At which pressure does the mean nearest-neighbour distance of HfTi2NbN4 (P2/m) come to 2.1282 Å, within 0.0020 Å? This is determined below with MACE-MPA-0 in MACE. The settings considered here are restricted to 0, 4, 8, 12 and 16 GPa.

Starting at 0 GPa, the calculation gives 2.1579 Å. It is known that pressure usually brings the atoms closer together. With the current value too high, the calculation was therefore repeated at 8 GPa, which yielded 2.1380 Å.

A linear estimate from the last two runs places the target near 11.9 GPa. The closest setting available is 12 GPa, and it yields 2.1289 Å. The target is thus reached within the tolerance, and the search was completed after three runs.

In the table below, the runs are reproduced in the order in which they were made.

\begin{tabular}{lr}
\hline
pressure (GPa) & mean nearest-neighbour distance (Å) \\
\hline
0 & 2.1579 \\
8 & 2.1380 \\
12 & 2.1289 \\
\hline
\end{tabular}